The search looks among 9 crystals of space group Cm that contain phosphorus for one with a minimum direct gap of 0.451 eV, within 0.070 eV. Each candidate is calculated in turn with LAK in VASP. Structure relaxation was done earlier, with r2SCAN.

The table below gives the known mean atomic mass of every candidate.

| candidate | mean atomic mass (u) |
|---|---|
| Al2InBP4 | 37.9 |
| In5SbAs3P | 95.2 |
| Ga5InP6 | 54.1 |
| In3SbAsP | 95.4 |
| Al2AsP | 40.0 |
| In4BP5 | 62.5 |
| AlGa2BP4 | 37.6 |
| In2AsP | 83.9 |
| Ga2AsP | 61.3 |

For crystals of space group Cm that contain phosphorus, earlier results link a higher mean atomic mass with a smaller minimum direct gap in most cases. The choice of the next candidate followed this rule.

The first calculation, for AlGa2BP4, gives 1.687 eV. The result is too high. The next crystal, In4BP5, has a higher mean atomic mass of 62.5 u. It yields 1.141 eV. A straight line through the last two results puts the target at a mean atomic mass of about 94.0 u. Of the remaining candidates, In5SbAs3P comes nearest, with 95.2 u. It gives 0.429 eV. The crystal meets the condition. The search took three runs.